The aim is to identify which of 13 crystals of two elements has a maximum zone-centre phonon frequency without LO shift of 165.83 cm⁻¹ within 30.00 cm⁻¹. Candidates are calculated one after another with PET-OMAD-S in UPET 0.3.1.

Below, each candidate is listed with its mean nearest-neighbour distance from earlier calculations.

| candidate | mean nearest-neighbour distance (Å) |
|---|---|
| B6Bi (R-3m) | 1.8145 |
| LaSe (rock salt) | 3.0100 |
| InP (I4/mcm) | 2.7152 |
| NiAs2 (C2/c) | 2.2950 |
| P2Se (I4_1/amd) | 2.4655 |
| SnN3 (R-3m) | 1.6683 |
| CaBr2 (rutile) | 2.8665 |
| LiI (wurtzite) | 2.7413 |
| RuSe2 (Pa-3) | 2.4589 |
| W6Mo (C2/m) | 2.7269 |
| Ga3Rh (Cu3Au type) | 2.7427 |
| WC (zinc blende) | 2.0198 |
| BiTe (rock salt) | 3.1938 |

Earlier results for crystals of two elements show that those with a larger mean nearest-neighbour distance mostly have a lower maximum zone-centre phonon frequency without LO shift. This is used to guide the choice of candidates.

1. The calculation of BiTe is carried out first and gives 107.95 cm⁻¹.
2. A smaller mean nearest-neighbour distance is sought in the next candidate because the last result lies below the target. This leads to LaSe, with 3.0100 Å, which gives 161.47 cm⁻¹.

This crystal is therefore accepted as the one looked for, and the search is concluded.